# Memo: biaxial strain in its plane needed to reach a target work function for ZrNbTe2S2 (single layer)

This memo reports a search for the biaxial strain in its plane at which ZrNbTe2S2 (single layer) has a work function of 4.805 eV, to within 0.007 eV. All runs use r2SCAN in VASP. Runs are available only at -2.4, -1.2, 0, +1.2 and +2.4 %.

A first calculation at +2.4 % returns 4.937 eV. Too high at the extreme setting means every candidate left lies on one side of it. The next run uses +1.2 % and returns 4.909 eV. From the last two points, a linear estimate places the target at about -3.3 %. The run at -2.4 %, the closest setting, returns 4.803 eV. This lies within tolerance of the target of 4.805 eV, and the search ends after three runs.